My question here is simple: what strain along [001] under uniaxial stress brings the effective hole mass of As2Se3S11 (P-1) to 1.51 mₑ, give or take 0.02 mₑ? To find out, I ran PBE+D3(BJ) calculations in Quantum ESPRESSO 7.5. I could only run the calculations at -1.6, -0.8, 0 and +0.8 %, so the answer has to come from those settings.

At 0 %, the result is 1.32 mₑ. Too low, but a single run does not show which way the value moves. A second run at −1.6 % gives 1.10 mₑ. Drawing a straight line through the last two results, I expect the target near +1.38 %. I ran the closest available setting, +0.8 %, and got 1.51 mₑ. Since this is within the tolerance, there was no need for another run.